Goal: find, among 12 crystals of two elements, a crystal whose bulk modulus is 105.7 GPa give or take 6.0 GPa. Method: Tersoff, code: LAMMPS, one crystal per run. From earlier calculations we already know the mean nearest-neighbour distance of every candidate. Here they are:

```
candidate	structure	mean nearest-neighbour distance (Å)
Si3Ge	P-4m2	2.367
SiC	I-4m2	1.821
ZnO	zinc blende	1.971
SiC7	P-43m	1.616
Si13Ge	R3m	2.354
Si9Ge5	Cm	2.372
SiC	wurtzite	1.888
Si9C	Imm2	2.163
Si9Ge	I-4	2.357
Si3Ge5	Amm2	2.397
SiGe	Pmc2_1	2.380
SiGe	wurtzite	2.400
```

A useful guide for crystals of two elements: in earlier results, a larger mean nearest-neighbour distance mostly came with a lower bulk modulus. We choose candidates with this in mind.

We start with ZnO, which gives 145.7 GPa. To bring the value down we choose a larger mean nearest-neighbour distance: Si9C has 2.163 Å and gives 109.6 GPa. That is close enough to 105.7 GPa, and this crystal is the one we were after.